Goal: a volume per atom of 28.67 Å³, within 0.50 Å³, among 11 crystals of space group Fmm2 that contain selenium. Candidates are calculated singly with PET-OMAD-S in UPET.

The table below lists the mean atomic mass of every candidate, known beforehand.

| candidate | mean atomic mass (u) |
|---|---|
| Ga2In2TeSe3 | 91.7 |
| Zn2Cd2TeSeS2 | 78.3 |
| Mg2Zn2Te3Se | 80.1 |
| Ga2Tl2Te3Se | 126.2 |
| Ga2Tl2TeSe2S | 108.2 |
| Li3PSe2S2 | 34.2 |
| CuAg2SbSe4 | 89.6 |
| Pb8Te7Se | 164.4 |
| Ge2Se3S | 69.0 |
| Sn2Pb2SeS3 | 103.4 |
| Mg2Hg2Te3Se | 113.9 |

Earlier results hold a useful trend for crystals of space group Fmm2 that contain selenium. Their volumes per atom mostly rise with their mean atomic masses, so a higher mean atomic mass points to a larger volume per atom, and this guides the choice. For the first candidate, Li3PSe2S2, the result is 20.70 Å³. Too low, so we move to a higher mean atomic mass. For Sn2Pb2SeS3, with 103.4 u, the result is 25.55 Å³. Below the target: the next choice is Ga2Tl2Te3Se, with a higher mean atomic mass of 126.2 u, giving 28.56 Å³. Its value matches the target of 28.67 Å³ within the tolerance, so this is the crystal we were looking for.